**Screening elemental crystals for a given Fermi velocity**

Calculations with TPSS in VASP 6.6.1 search 9 elemental crystals for a Fermi velocity of 5.59 ×10⁵ m/s, within 0.30 ×10⁵ m/s. One candidate is calculated at a time.

For each candidate, the volume per atom was calculated earlier. These values appear below.

```
candidate	volume per atom (Å³)
Cr (bcc)	11.176
W (bcc)	15.989
Na (bcc)	37.861
Mo (fcc)	15.876
Ir (I4/mmm)	14.760
Rh (fcc)	13.754
Ag (fcc)	17.105
Sn (hcp)	26.900
Mo (bcc)	15.667
```

For elemental crystals, earlier results link a larger volume per atom with a higher Fermi velocity in most cases. The choice of the next candidate followed this rule. The first calculation, for Rh, gives 6.11 ×10⁵ m/s. The value is too high. The search moves to a smaller volume per atom. Cr, with 11.176 Å³, gives 5.46 ×10⁵ m/s. This crystal is therefore the one sought.